Finding the pressure that gives NiPtSi (half-Heusler) a chosen Fermi velocity

At what pressure does NiPtSi (half-Heusler) reach a Fermi velocity of 6.614 ×10⁵ m/s, to within 0.040 ×10⁵ m/s? Calculations with PBE in the unnamed plane-wave code answer this. The set of possible runs is fixed: 0, 5, 10, 15 and 20 GPa.

At 0 GPa, the first value obtained is 6.415 ×10⁵ m/s. The first setting tried sits at the edge of the range, and the result was too low. Only settings on one side are left to try. 10 GPa comes next and yields 6.803 ×10⁵ m/s. Drawing a straight line through the last two results puts the target at roughly 5.1 GPa. We therefore run at 5 GPa, the closest setting available, and get 6.620 ×10⁵ m/s. The target is reached at 5 GPa, with a value of 6.620 ×10⁵ m/s. The search took three runs.

Here is the full list of runs from this section, in the order they were run.

| pressure (GPa) | mean Fermi velocity (×10⁵ m/s) |
|---|---|
| 0 | 6.415 |
| 10 | 6.803 |
| 5 | 6.620 |